### Tuning the volume per atom of WMoSe2S2 (P-6m2) by biaxial strain in the (0001) plane

The aim was to find the biaxial strain in the (0001) plane at which WMoSe2S2 (P-6m2) attained a volume per atom of 18.71 Å³ within 0.03 Å³. Calculations were performed with PBE+D3(BJ) in GPAW. Only the settings -0.75, 0, +0.75 and +1.5 % were available for the calculations.

The search began at −0.75 %, which gave 18.27 Å³. It is known that stretching a crystal usually gives it more volume. As the current value was too low, 0 % was tried next and yielded 18.49 Å³. A linear estimate from the last two runs placed the target near +0.75 %. The run at +0.75 %, the closest available setting, yielded 18.72 Å³. The target of 18.71 Å³ was thus met within the tolerance, and no further runs were made.